Calculations with SevenNet-0, performed in SevenNet, are used to locate the pressure at which YCu (CsCl type) has a lattice parameter a of 3.4573 Å, within 0.0030 Å. Calculations are available only at the following settings: 0, 1, 2, 3 and 4 GPa.

The first run, at 4 GPa, gives 3.4206 Å. It is well established that pressure usually shortens the lattice parameters. As the current result was too low, the setting 3 GPa was the sensible next choice, and it returned 3.4342 Å. On a linear estimate from the last two runs, the target lies near 1.3 GPa. The nearest setting on offer is 1 GPa, with a result of 3.4628 Å. The results at 1 GPa and 3 GPa bracket the target. A run at 2 GPa, which lies between them, yields 3.4482 Å. No setting met the target. The results at 1 GPa and 2 GPa, which are neighbouring settings, bracket 3.4573 Å, yet neither lies within the tolerance. The closer of the two is 1 GPa, at 3.4628 Å, and a straight-line interpolation between them reaches the target near 1.4 GPa.